The strain along [110] under uniaxial stress is sought at which the mean nearest-neighbour distance of AlSb (zinc blende) comes to 2.6487 Å, to within 0.0009 Å. Runs use PBEsol with the unnamed plane-wave code. Calculations are available only at -2.4, -1.6, -0.8 and 0 %.

A first calculation at -0.8 % yields 2.6600 Å. So far the value is too high. It is known that stretching a crystal usually moves its atoms apart. Accordingly -1.6 % is tried next and yields 2.6540 Å. By linear estimate from the last two runs, the target lies near -2.31 %. The run at -2.4 %, the closest setting available, gives 2.6483 Å. The run at -2.4 % gives 2.6483 Å, which meets the target of 2.6487 Å.